### A search over films with (010) faces for a set ionisation energy

Exercise: which of 13 films with (010) faces has an ionisation energy of 5.75 eV, within 0.07 eV? The ionisation energy is calculated with PBE in GPAW, one candidate at a time. The table lists the band gap for each candidate. These values come from earlier calculations.

| candidate | crystal structure | film | band gap (eV) |
|---|---|---|---|
| ZrSiN2O(010) | Cc | 11.5 Å | 2.57 |
| YTaO4(010) | P2/c | 5.5 Å | 4.68 |
| Zn2SeS(010) | Pmc2_1 | 13.7 Å | 1.66 |
| MgZn2O3(010) | Cmc2_1 | 17.0 Å | 1.58 |
| Ga3InAs4(010) | Cm | 8.3 Å | 1.23 |
| Zn3Be3Se2S4(010) | Cm | 16.8 Å | 2.73 |
| Si2Sn(010) | Imm2 | 18.6 Å, H-capped | 0.49 |
| InAlN2(010) | Pmc2_1 | 17.4 Å | 0.87 |
| BaGa2As2(010) | P2_1/c | 15.2 Å | 0.54 |
| Zn4SeS3(010) | Cm | 9.8 Å | 2.16 |
| GeSnSb2Te5(010) | Cm | 6.2 Å | 0.72 |
| TeO2(010) | P2_12_12_1 | 10.2 Å | 2.91 |
| CsGeBr2Cl(010) | Cm | 12.0 Å | 2.61 |

Among films with (010) faces, a larger band gap mostly goes with a higher ionisation energy. This is known from earlier results, and it guides our choice.

1. For Ga3InAs4(010), the first candidate, we get 5.15 eV.
2. This is too low. So we pick a crystal with a larger band gap: Zn4SeS3(010), with 2.16 eV. It gives 5.96 eV.
3. Draw a straight line through the last two points. It meets the target near a band gap of 1.92 eV. The closest remaining candidate is Zn2SeS(010) (1.66 eV). The result is 5.70 eV.

So this is the crystal we wanted. The search took three runs.